# Target density of ScNi2 (cubic Laves): determination of the biaxial strain in the (001) plane

The biaxial strain in the (001) plane is sought at which ScNi2 (cubic Laves) has a density of 6.869 g/cm³ within 0.006 g/cm³. Each run is a PBEsol calculation in the unnamed code. Runs can be performed at -1, -0.5, 0, +0.5 and +1 % and at no other setting.

Starting at 0 % gives 6.824 g/cm³. Because stretching a crystal usually lowers its density, a value that is too low calls for a move to -1 %. That setting gives 6.888 g/cm³.

The last two runs, joined by a straight line, reach the target at about -0.70 %. The run at -0.5 %, the nearest setting, yields 6.856 g/cm³. Between the neighbouring settings -1 % and -0.5 %, the results pass the target 6.869 g/cm³ without either coming within the tolerance. Setting -0.5 % comes closest, with 6.856 g/cm³. By linear interpolation the target would be reached at about -0.70 %.